At what strain along [100] under uniaxial stress does the effective hole mass of Ba2Al4AsP3 (P2_1) come to 0.691 mₑ, within 0.002 mₑ? To find out, calculations were run with PBE in the unnamed code. Calculations are available only at the settings -1.5, -1, -0.5 and 0 %.

The initial run is made at 0 % and gives 0.638 mₑ.

The result of the first run, made at an end of the range, is too low. Only settings on one side are left, and -1 % comes next, giving 0.692 mₑ.

This meets the target of 0.691 mₑ within the tolerance, and the search concludes after two runs.